The question for GaSe (P6_3mc) is which biaxial strain in the (0001) plane puts its band gap at 1.22 eV, allowing 0.05 eV either way. We find out with r2SCAN+D3(BJ)-ATM calculations in the unnamed code. Only the settings -2.4, -1.2, 0, +1.2 and +2.4 % were available for the calculations.

The search begins at 0 %, with a result of 1.49 eV. Since the value is too high and one run leaves the direction open, we add a run at −2.4 %, giving 1.82 eV. Going by a straight line through the last two runs, the target lies at about +2.0 %. So the next run is at +2.4 %, the nearest possible setting, which gives 0.91 eV. A linear estimate from the last two runs puts the target near +0.8 %, so we run at +1.2 %, the closest setting available, and get 1.19 eV. Since the result now agrees with the target within the tolerance, no further runs are needed.

The runs discussed so far are summarised below in the order in which they were performed.

| strain (%) | band gap (eV) |
|---|---|
| 0 | 1.49 |
| −2.4 | 1.82 |
| 2.4 | 0.91 |
| 1.2 | 1.19 |